Search over pressure for the target lattice parameter b of Si2GeSnO8 (Pm)

The task is to determine the pressure that brings the lattice parameter b of Si2GeSnO8 (Pm) to 2.8569 Å within 0.0010 Å. All runs use MACE-MPA-0 in MACE. The set of permitted settings is 0, 2.5, 5 and 7.5 GPa. Runs outside this set are not possible.

At 5 GPa, the first result is 2.8634 Å. Status: too high. Because pressure usually shortens the lattice parameters, the search moves to 7.5 GPa, which yields 2.8567 Å.

The target of 2.8569 Å is met within tolerance, and the search stops here. Interpolating between the runs places the exact value of 2.8569 Å near 7.43 GPa.